# Worked exercise: searching crystals of three elements for a given Fermi velocity

Calculations with r2SCAN+rVV10 in VASP 6.6.1, one candidate at a time, are used to find which of 8 crystals of three elements has a Fermi velocity of 5.13 ×10⁵ m/s, within 0.20 ×10⁵ m/s. The atomic positions and cell shapes come from an earlier relaxation with r2SCAN. For each candidate, the mean atomic mass is known in advance. It is listed here.

| candidate | structure | mean atomic mass (u) |
|---|---|---|
| ZrTaC2 | P4/mmm | 74.05 |
| TaGaO2 | R-3m | 70.67 |
| TiAlRu2 | P4/mmm | 69.25 |
| NbMoN2 | R-3m | 54.22 |
| Al2CoRh | P4/mmm | 53.95 |
| MgInAg2 | Heusler | 88.72 |
| CdCuSe2 | R3m | 83.47 |
| ZnPdO2 | R-3m | 50.95 |

Earlier calculations on crystals of three elements show that the Fermi velocity mostly increases with the mean atomic mass. This rule, which we apply only to crystals of three elements, guides the choice.

Our first choice is MgInAg2, which gives 14.64 ×10⁵ m/s.

We are above the target, so we move to ZnPdO2, with a lower mean atomic mass of 50.95 u. Its result is 3.82 ×10⁵ m/s.

A straight line through the last two results puts the target at a mean atomic mass of about 55.52 u. Of the remaining crystals, NbMoN2 comes nearest (54.22 u), and it gives 5.24 ×10⁵ m/s.

The result fits the target of 5.13 ×10⁵ m/s, so this is the crystal we wanted. In all, the search took three runs.